**Matching a target volume per atom in SnPbSe2 (R-3m) by varying the biaxial strain in the (10-10) plane**

The biaxial strain in the (10-10) plane is sought at which the volume per atom of SnPbSe2 (R-3m) reaches 26.51 Å³, within 0.07 Å³. This is answered by calculations with PBEsol in VASP. Available settings: -3.6, -2.4, -1.2 and 0 %. No other settings can be run.

First, 0 % is tried. It gives 27.36 Å³. -1.2 % is chosen next. The reason is that the current value is too high and stretching a crystal usually gives it more volume. The run at -1.2 % gives 27.00 Å³.

The target is placed at about -2.8 % by a straight line through the last two runs. The run at -2.4 %, the nearest setting, gives 26.65 Å³. The step went the right way. It fell short, so -3.6 % is taken next. It gives 26.31 Å³. The target of 26.51 Å³ is bracketed by -3.6 % and -2.4 %. These settings are neighbours, so nothing lies between them. Neither result is within the tolerance. -2.4 % gives the closest value, 26.65 Å³. The estimate from a straight line between the two is about -2.9 %.